Which of these 8 elemental crystals has a bulk modulus of 206.3 GPa, to within 10.0 GPa? We work through them one at a time with r2SCAN+D3(BJ) in the unnamed plane-wave code. Earlier calculations give the volume per atom for each candidate, as listed below.

```
candidate    volume per atom (Å³)
Te (P3_121)                  34.4
Au (fcc)                     17.2
Nb (bcc)                     17.7
Ta (bcc)                     17.8
Te (Pm-3m)                   31.8
Pt (fcc)                     15.1
Mo (bcc)                     15.4
Se (P3_121)                  27.1
```

For elemental crystals, earlier results show a bulk modulus that is mostly lower where the volume per atom is larger. We let this guide which candidate to try.

1. For Mo, the first candidate, the bulk modulus is 281.4 GPa.
2. The result is above the target. We move to a larger volume per atom and pick Ta (17.8 Å³), which gives 207.8 GPa.

This is within the tolerance, so the search ends with this crystal after two runs.